The candidates are 9 crystals that contain scandium, and the target is a maximum zone-centre phonon frequency without LO shift of 636.99 cm⁻¹, within 20.00 cm⁻¹. Calculations with PBEsol in SIESTA treat them one at a time.

Earlier calculations provide the mean nearest-neighbour distance of all candidates, as summarized below.

| candidate | structure | mean nearest-neighbour distance (Å) |
|---|---|---|
| ScGaBi2O6 | R-3 | 2.092 |
| ScInSn | half-Heusler | 2.964 |
| ScAlBi2O6 | R-3 | 2.036 |
| ScGaCu2S4 | I-42m | 2.309 |
| ScTa | P4/mmm | 2.854 |
| LaScO3 | P3m1 | 2.183 |
| Sc2InN3 | Immm | 2.225 |
| YScN2 | R-3m | 2.315 |
| ScWO4 | Cmmm | 1.973 |

Within crystals that contain scandium, those with a larger mean nearest-neighbour distance have mostly shown a lower maximum zone-centre phonon frequency without LO shift in earlier results, and the selection follows this rule.

The first candidate is ScWO4, with a maximum zone-centre phonon frequency without LO shift of 824.53 cm⁻¹. Since the result exceeds the target, the next choice is ScGaCu2S4, whose mean nearest-neighbour distance of 2.309 Å is larger. It yields 372.07 cm⁻¹. Following a straight line through the two latest results, the target lies at a mean nearest-neighbour distance near 2.112 Å, so ScGaBi2O6 (2.092 Å), the nearest remaining candidate, is tried and gives 674.04 cm⁻¹. Joining the last two points by a straight line gives about 2.119 Å as the mean nearest-neighbour distance for the target. Among those left, LaScO3 at 2.183 Å is nearest, with a result of 577.46 cm⁻¹. After four runs, the search stops short of its aim. The accumulated results and the guiding rule place the mean nearest-neighbour distance of the wanted crystal between 2.092 Å and 2.183 Å. None of the remaining candidates lies in that interval, and the nearest value obtained was 674.04 cm⁻¹, for ScGaBi2O6.